## Selection among crystals that contain phosphorus by Young's modulus

Objective: identify which of 13 crystals that contain phosphorus has a Young's modulus of 55.82 GPa, within 10.00 GPa. The Young's modulus is calculated with PET-OMat-S in UPET, one candidate at a time.

Candidate volumes per atom from earlier calculations are tabulated below.

| candidate | structure | volume per atom (Å³) |
|---|---|---|
| Ga5BP6 | P3m1 | 19.28 |
| B2PN | Cm | 8.99 |
| GaSb2AsP2 | Cm | 29.15 |
| In4As3P | P3m1 | 28.85 |
| Y2AlGaP4 | Cm | 25.82 |
| VMoP2 | P3m1 | 13.91 |
| CuPTe2 | R-3m | 21.97 |
| AlIn7P8 | P-42m | 25.63 |
| RbTiPBr2 | P-6m2 | 30.39 |
| Ga3P2N | P3m1 | 17.75 |
| RuOsP4 | P2_1/c | 14.86 |
| Al3AgAsPTe2 | I2_12_12_1 | 26.44 |
| Ca3AgAu2Sb2P | Pm | 23.35 |

Guide for crystals that contain phosphorus: a larger volume per atom mostly means a lower Young's modulus, according to earlier results.

Ga5BP6 is calculated first. Its Young's modulus is 129.02 GPa.

The result is above the target, so the next candidate has a larger volume per atom: Ca3AgAu2Sb2P, at 23.35 Å³. It gives 61.58 GPa.

Result accepted: Ca3AgAu2Sb2P, with 61.58 GPa. This meets the target of 55.82 GPa after two runs.